### The band gap of crystals of space group C2: a screening

The task: among 15 crystals of space group C2, find a crystal with a band gap of 1.902 eV, within 0.200 eV. GPAW with LDA calculates one candidate after another. The crystal structures come from an earlier relaxation with PBEsol. The known mean atomic mass of all candidates appears in the following table.

| candidate | mean atomic mass (u) |
|---|---|
| GeC3O8 | 19.72 |
| AuBiP2O7 | 52.72 |
| Si3SnO8 | 27.58 |
| TaNb3N4 | 64.46 |
| CrSiPb | 95.76 |
| Li2Ta2SiGeO10 | 39.78 |
| K4TiCO6 | 26.02 |
| ZrTiSi2Ge2 | 56.75 |
| AlGa2In3As6 | 80.03 |
| ZnHgSnSe2S2 | 86.68 |
| Li2Ga2TeSe3 | 64.73 |
| B3BiO6 | 33.74 |
| CuPt | 129.31 |
| Al3GaAg4Te4Se4 | 88.03 |
| CrCdSi | 64.16 |

Earlier results for crystals of space group C2 show that those with a higher mean atomic mass mostly have a smaller band gap, and this guides the choice of the next candidate.

For ZnHgSnSe2S2, the first candidate, the calculated band gap is 0.737 eV. The result lies below the target. We therefore turn to Li2Ga2TeSe3, whose mean atomic mass of 64.73 u is lower, and obtain 1.864 eV. With this result, the search has found the crystal it needs.